One candidate at a time, calculations with HSE06 in VASP determine the band gap until one of 10 crystals that contain bismuth gives 4.578 eV within 0.100 eV. A separate method, PBE, supplies the relaxed crystal structures used here.

Each candidate comes with a known mean atomic mass, given below.

```
candidate           mean atomic mass (u)
SrCuBiS3 (Cmcm)                       76
Ti3Bi4O12 (I4/mmm)                    62
Bi2SO2 (I4/mmm)                       96
KZr2BiO6 (Pmm2)                       53
GePbBi2 (P3m1)                       174
Y2BiSbO7 (Imma)                       56
TiMoBi2O8 (C2)                        57
Ag3BiSe3 (R3c)                       110
Cr2BiSbO6 (R3)                        53
Bi4PIO4 (C2/m)                       106
```

In earlier results for crystals that contain bismuth, the band gap is mostly smaller when the mean atomic mass is higher. The candidates are chosen with this in mind.

The first result, for Y2BiSbO7, is 3.866 eV. That is too low, so the next candidate has a lower mean atomic mass: KZr2BiO6, with a mean atomic mass of 53 u. It gives 4.574 eV. This crystal meets the target of 4.578 eV, so no further candidate follows.